The aim is to find, among 8 crystals with the fcc structure, one with a Young's modulus of 523.69 GPa to within 20.00 GPa. Each candidate is calculated in turn with SCAN in VASP.

For each candidate, the mean nearest-neighbour distance is known from earlier calculations and is shown below.

```
candidate  mean nearest-neighbour distance (Å)
Fe                                       2.405
Ni                                       2.445
Cu                                       2.516
Au                                       2.891
Ru                                       2.650
Zr                                       3.201
Al                                       2.832
Ir                                       2.678
```

In earlier results for crystals with the fcc structure, the mean nearest-neighbour distance and the Young's modulus mostly moved in opposite directions, with a larger mean nearest-neighbour distance matching a lower Young's modulus. This informs which candidate comes next.

First, Al: the result is 59.60 GPa.

The value is short of the target, so we pick Fe, whose mean nearest-neighbour distance is smaller at 2.405 Å. The calculation gives 526.07 GPa.

This crystal falls within the tolerance and is therefore the match. The search took two runs.